# Elastic constant C33 as a criterion for choosing among crystals that contain magnesium

This entry searches 12 crystals that contain magnesium for an elastic constant C33 of 216 GPa, allowing a deviation of 6 GPa. Each candidate is calculated separately with PBE in VASP 6.6.1.

Previous calculations have established the formation energy of all candidates. The values are collected in the table that follows.

<table>
<tr><th>candidate</th><th>formation energy (eV/atom)</th></tr>
<tr><td>MgCoO2 (P3m1)</td><td>-1.648</td></tr>
<tr><td>MgHg2Te2Se (P3m1)</td><td>-0.427</td></tr>
<tr><td>MgCdS2 (R3m)</td><td>-1.022</td></tr>
<tr><td>MgAgP (P-62m)</td><td>-0.294</td></tr>
<tr><td>Mg4CdS5 (R3m)</td><td>-1.258</td></tr>
<tr><td>MgAgSb (P4/nmm)</td><td>-0.141</td></tr>
<tr><td>Mg2ZnCdS4 (P3m1)</td><td>-1.054</td></tr>
<tr><td>MgHgTe2 (P3m1)</td><td>-0.506</td></tr>
<tr><td>Mg4ZnSe5 (I4/m)</td><td>-1.063</td></tr>
<tr><td>MgZn2O3 (P3m1)</td><td>-1.849</td></tr>
<tr><td>Mg2ZnCdO4 (R3m)</td><td>-1.905</td></tr>
<tr><td>BaMg2Sb2 (P-3m1)</td><td>-0.772</td></tr>
</table>

Within crystals that contain magnesium, earlier calculations show that a lower elastic constant C33 mostly accompanies a higher formation energy. Candidates are chosen with this in mind.

1. For MgCdS2, the first candidate, the calculation yields 90 GPa.
2. As the result falls short of the target, the next candidate should have a lower formation energy. Mg2ZnCdO4, with -1.905 eV/atom, gives 283 GPa.
3. The last two results, joined by a straight line, suggest a formation energy of about -1.598 eV/atom. Among the candidates not yet calculated, MgCoO2 (-1.648 eV/atom) is closest. It gives 179 GPa.
4. Drawing a straight line through the last two points, one expects the target at a formation energy of roughly -1.739 eV/atom. MgZn2O3, with -1.849 eV/atom, lies nearest to this and yields 215 GPa.

This value agrees with the target of 216 GPa within the tolerance, so this crystal is the one sought.